Target: formation energy of -2.476 eV/atom (tolerance 0.100 eV/atom). Candidates: 10 crystals of space group R3. Method: SCAN, VASP, one candidate per run. Table: mean nearest-neighbour distance per candidate, from earlier calculations.

```
candidate   mean nearest-neighbour distance (Å)
NaLiTa2O6                                 1.966
Al3BiO6                                   1.918
NaLiTaNbO6                                1.966
KLiTaNbO6                                 1.996
Si13Ge                                    2.351
Si13C                                     2.190
ScAlBi2O6                                 2.013
ScAl2BiO6                                 1.951
YAl3O6                                    1.900
LiTaNbHO6                                 1.748
```

The choice of the next candidate follows a trend seen in earlier results for crystals of space group R3: a larger mean nearest-neighbour distance mostly comes with a higher formation energy. KLiTaNbO6 is calculated first. Result: -2.788 eV/atom. The value is too low. ScAlBi2O6, whose mean nearest-neighbour distance is larger at 2.013 Å, is calculated next and gives -2.429 eV/atom. Search complete: this crystal meets -2.476 eV/atom.